**Search of films that contain oxygen for a specified value of work function**

From a set of 12 films that contain oxygen, a crystal with a work function of 2.683 eV is sought, with a tolerance of 0.100 eV. The work function is computed for one candidate at a time using r2SCAN in the unnamed code.

Earlier calculations provide the mean nearest-neighbour distance for every candidate, as summarised in the following table.

```json
[
  {"candidate": "TiWO4(010)", "crystal structure": "Cmmm", "film": "10.3 Å", "mean nearest-neighbour distance (Å)": 1.931},
  {"candidate": "NbO(110)", "crystal structure": "Pm-3m", "film": "10.9 Å", "mean nearest-neighbour distance (Å)": 2.069},
  {"candidate": "Ti8Ni2O5(10-11)", "crystal structure": "–", "film": "11 Å, Ni at the surface", "mean nearest-neighbour distance (Å)": 2.051},
  {"candidate": "IrWO4(001)", "crystal structure": "P2_1/c", "film": "5.2 Å", "mean nearest-neighbour distance (Å)": 1.874},
  {"candidate": "BaRu2O6(11-20)", "crystal structure": "P-31m", "film": "10.6 Å", "mean nearest-neighbour distance (Å)": 1.952},
  {"candidate": "Ca2CuO3(100)", "crystal structure": "Immm", "film": "9.7 Å", "mean nearest-neighbour distance (Å)": 2.011},
  {"candidate": "VO2(110)", "crystal structure": "rutile", "film": "6.4 Å", "mean nearest-neighbour distance (Å)": 1.804},
  {"candidate": "AuO(001)", "crystal structure": "C2/c", "film": "7.7 Å", "mean nearest-neighbour distance (Å)": 1.985},
  {"candidate": "IrO2(110)", "crystal structure": "I4_1/amd", "film": "6.8 Å", "mean nearest-neighbour distance (Å)": 1.917},
  {"candidate": "Mg4NiO5(100)", "crystal structure": "C2/m", "film": "4.3 Å", "mean nearest-neighbour distance (Å)": 1.903},
  {"candidate": "Ba2CuO3(100)", "crystal structure": "Immm", "film": "9.4 Å", "mean nearest-neighbour distance (Å)": 2.138},
  {"candidate": "Ti2AlO5(001)", "crystal structure": "Cmcm", "film": "14.5 Å", "mean nearest-neighbour distance (Å)": 1.857}
]
```

For films that contain oxygen, previous results indicate that the work function is mostly smaller where the mean nearest-neighbour distance is larger. The next candidate is chosen on this basis. For AuO(001), the first crystal considered, the calculation gives 5.910 eV. The value lies above the target. The search therefore moves to Ba2CuO3(100), whose mean nearest-neighbour distance of 2.138 Å is larger, and obtains 2.703 eV. This crystal is therefore the one sought, and the search ends after two runs.